### Adjusting the biaxial strain in the (001) plane to set the volume per atom of Sc3InN4 (Pm-3m)

In this section, the biaxial strain in the (001) plane was sought at which the volume per atom of Sc3InN4 (Pm-3m) reached 11.90 Å³ to within 0.02 Å³. The runs were made with PBE in VASP 6.6.1. Calculations could be performed at -2.4, -1.6, -0.8 and 0 %, and at these settings alone.

A first run was made at −0.8 %. It gave 11.82 Å³.

The value obtained so far was too low. Since stretching a crystal usually gives it more volume, the next run used 0 %, which gave 11.94 Å³. No setting met the tolerance. The target of 11.90 Å³ fell between the results for the adjacent settings −0.8 % and 0 %, of which 0 % came closer with 11.94 Å³. Linear interpolation placed the target at about −0.27 %.